The lattice parameter b of Cr2MoCN2 (Amm2) depends on the pressure. The aim is a value of 2.765 Å, within 0.001 Å. The runs use PBE in the unnamed code. Calculations are available only at 0, 2, 4 and 6 GPa.

The first run is at 6 GPa. It gives 2.754 Å. A result that is too low calls for a change of setting. The change is chosen because pressure usually shortens the lattice parameters. 2 GPa is taken next. It yields 2.765 Å. This is within the tolerance. The search ends here.